# Which crystal fits? A target density of states at the Fermi level among crystals of three elements

We search 8 crystals of three elements for a density of states at the Fermi level of 0.42 states/eV per atom, within 0.01 states/eV per atom. Each candidate needs its own calculation. These use revPBE in SIESTA 5.4.2. Before these calculations, all structures were relaxed with PBEsol.

The table below lists the candidates with their known mean atomic mass.

| candidate | mean atomic mass (u) |
|---|---|
| TiTaSi2 (R-3m) | 71.25 |
| HfTaSi2 (R-3m) | 103.90 |
| ZrTaSi2 (R-3m) | 82.09 |
| CrSbO3 (P4mm) | 44.35 |
| NiSbO3 (P4mm) | 45.69 |
| TaNbSi2 (R-3m) | 82.51 |
| TaVSi2 (R-3m) | 72.02 |
| CoSbO3 (P4mm) | 45.74 |

For crystals of three elements, earlier results link two properties. A higher mean atomic mass mostly comes with a higher density of states at the Fermi level. We pick candidates with this in mind.

The first candidate is TiTaSi2. Its density of states at the Fermi level comes out as 0.64 states/eV per atom. The result is above the target. The next candidate should have a lower mean atomic mass. We take CoSbO3, whose mean atomic mass is 45.74 u. It gives 0.41 states/eV per atom. The value agrees with 0.42 states/eV per atom within the tolerance. So this crystal is the one we wanted.